**Search for a specified maximum zone-centre phonon frequency without LO shift in crystals that contain bismuth**

The aim is to find, among 10 crystals that contain bismuth, one whose maximum zone-centre phonon frequency without LO shift equals 274 cm⁻¹ within 5 cm⁻¹. Candidates are calculated one at a time with PET-MAD-S 1.6+D3(BJ), using UPET. Earlier calculations give the volume per atom for every candidate, as listed in the following table.

```
candidate    structure  volume per atom (Å³)
K4Ag2BiAs         Amm2                31.603
Bi2S3             R-3m                25.952
BiAsTe2Se          R3m                29.561
BiSb3Te5Se         R3m                32.242
BiSb3Te6            Pm                33.445
Bi4Te3S3            Cm                30.082
AgBiPCl            R3m                23.122
BiSb3Te3Se3         Pm                30.536
InBiSb4Te9          Cm                32.810
NaBiF4            R-3m                14.688
```

Earlier results for crystals that contain bismuth link a larger volume per atom to a lower maximum zone-centre phonon frequency without LO shift in most cases, and the candidates are chosen accordingly.

As the first candidate, BiSb3Te3Se3 has a maximum zone-centre phonon frequency without LO shift of 184 cm⁻¹. To raise the result, we select AgBiPCl, with a smaller volume per atom of 23.122 Å³. Its value is 295 cm⁻¹. Linear estimation from the last two results points to a volume per atom of about 24.525 Å³. We take Bi2S3, whose volume per atom of 25.952 Å³ is the closest available, and obtain 273 cm⁻¹. This matches the target of 274 cm⁻¹, so the search ends with this crystal.